### The minimum direct gap of crystals that contain caesium and the search for a target value

Search over 13 crystals that contain caesium for a minimum direct gap of 3.60 eV within 0.10 eV. Method: PBEsol in GPAW 26.7.0, one candidate per run. Structures: relaxed with PBE before these calculations. Already available for all candidates is the mean atomic mass:

| candidate | structure | mean atomic mass (u) |
|---|---|---|
| Cs3As5O9 | P31m | 53.96 |
| CsLiPb2Cl6 | P4/mmm | 76.70 |
| Cs3BiSbCl9 | P3m1 | 74.89 |
| CsTlI2 | P-3m1 | 147.77 |
| CsCaBr3 | P6_3/mmc | 82.54 |
| Cs3BiSbBr9 | P3m1 | 103.47 |
| CsAu3AsCl | P3m1 | 139.03 |
| CsNbO3 | R3m | 54.76 |
| CsBe2BO3F2 | R32 | 27.53 |
| CsAsF6 | R-3 | 40.23 |
| CsCdBr3 | P6_3/mmc | 97.01 |
| Cs2NaYCl6 | Fm-3m | 59.04 |
| CsRbSnBr2Cl4 | I-4m2 | 70.97 |

Guide: for crystals that contain caesium, earlier results show a smaller minimum direct gap mostly where the mean atomic mass is higher.

First: CsLiPb2Cl6, giving 2.07 eV. Too low. Next is CsAsF6, whose mean atomic mass is lower (40.23 u). Result: 4.88 eV. A linear estimate places the target near a mean atomic mass of 56.84 u. Of the remaining candidates, CsNbO3 (54.76 u) is closest and yields 3.67 eV. So this crystal is the one sought.